We run GPAW 26.7.0 with revPBE on GeSe (Pnma) and change the number of layers until the minimum direct gap lands on 0.896 eV, within 0.010 eV. We take the crystal structures as relaxed beforehand with rev-vdW-DF2, and compute everything here on top of them. Here the calculations cover 1, 2, 3 and 4 layers and no other settings.

We begin with 3 layers, which gives 0.948 eV. That lands above the target. To see which way to go, we run a second time at 1 layer and get 1.131 eV. That step goes the wrong way, so we cross over to 4 layers, on the other side, and get 0.894 eV. That falls inside the tolerance around the target, and we are done after three runs.